## Hf (Pm-3m): pressure against volume per atom

The pressure of Hf (Pm-3m) should come to 3 GPa, within 1 GPa. Runs with BLYP in VASP search for the volume per atom that gives it. Runs are possible only at 23.751, 24.784, 26.849, 27.882 and 28.914 Å³.

A first run at 28.914 Å³ yields -6 GPa. The current result is too low. This points to 27.882 Å³, because a smaller volume means a higher pressure, and the run at 27.882 Å³ gives -4 GPa.

Still short of the target, the search goes further to 26.849 Å³: -2 GPa. The last step moved toward the target but fell short, so the next run is at 24.784 Å³, further on. It gives 3 GPa. This is within tolerance of the target, so the search ends.